The linear thermal expansion coefficient at 300 K of Pt (fcc) should reach 8.39 ×10⁻⁶/K, within 0.40 ×10⁻⁶/K. The share of Pt replaced by Ag needed for this is found from PBEsol calculations in VASP. Calculations are available only at the following settings: 0, 25, 50, 75 and 100 %.

The search begins at 50 %, with a result of 11.76 ×10⁻⁶/K.

The value is too high. With only one run the direction is unknown, so a second run follows at 0 %, giving 8.27 ×10⁻⁶/K. At 0 %, the result of 8.27 ×10⁻⁶/K meets the target. In all, two runs were made.